We seek, among 10 films that contain indium, one with an electron affinity of 3.961 eV (tolerance 0.040 eV). Candidates are calculated one by one with r2SCAN in GPAW. All structures were first relaxed using PBEsol. We begin with the band gap of each candidate, known from earlier calculations.

```
candidate        crystal structure                     film  band gap (eV)
RbInBr4(010)                P2_1/c                   10.8 Å            2.9
GaInSbP(11-20)                P3m1                    6.3 Å            0.9
GaInAsP(11-20)                P3m1                    8.1 Å            1.7
Ga4InAs2P3(010)                 Cm                    5.9 Å            0.6
GaInAsN(11-20)                P3m1                    7.5 Å            0.9
Al5InAs6(010)                   Cm                   12.2 Å            1.3
In2Tl3I5(110)                    –  15 Å, In at the surface            1.2
KInI2(010)                       –   12 Å, K at the surface            1.6
InP(110)               zinc blende                   12.5 Å            1.5
GaInP2(11-20)                  R3m                    6.0 Å            0.7
```

Earlier results for films that contain indium show that those with a larger band gap mostly have a smaller electron affinity. This guides the choice.

The calculation for Al5InAs6(010), taken first, gives 4.265 eV.

The value is too high. Moving to a larger band gap, InP(110) (1.5 eV) gives 3.933 eV.

That matches the target within the tolerance, and the search is complete after two runs.